Search for the biaxial strain in the (0001) plane at which Y2MgTe4 (P-6m2) reaches a target maximum zone-centre phonon frequency without LO shift

Runs with MACE-MPA-0 in MACE determine at which biaxial strain in the (0001) plane the maximum zone-centre phonon frequency without LO shift of Y2MgTe4 (P-6m2) comes to 261.6 cm⁻¹, within 0.8 cm⁻¹. Runs are possible only at the following settings: -1, 0, +1 and +2 %.

The search starts at 0 %, with a result of 250.9 cm⁻¹. This is too low, and one run does not show which way to go. A second run at −1 % gives 245.5 cm⁻¹. A linear estimate through the last two results gives about +2.0 %. Nearest available is +2 %: 261.4 cm⁻¹. The result is within the tolerance, and the search stops.

The following table collects the runs in the sequence in which they were performed.

\begin{tabular}{lr}
\hline
strain (\%) & max. phonon at Γ, no LO shift (cm⁻¹) \\
\hline
0 & 250.9 \\
-1 & 245.5 \\
2 & 261.4 \\
\hline
\end{tabular}